At which strain along [001] under uniaxial stress does the volume per atom of HfC (rock salt) reach 12.62 Å³, within 0.01 Å³? Calculations with SevenNet-l3i5 in SevenNet 0.13.0 answer this. The accessible settings are limited to 0, +0.5, +1 and +1.5 %.

The first run, at +1.5 %, gives 12.69 Å³. The value so far is too high. Since stretching a crystal usually gives it more volume, the next setting is +0.5 %, which gives 12.61 Å³. This meets the target within the tolerance, and no further runs are needed.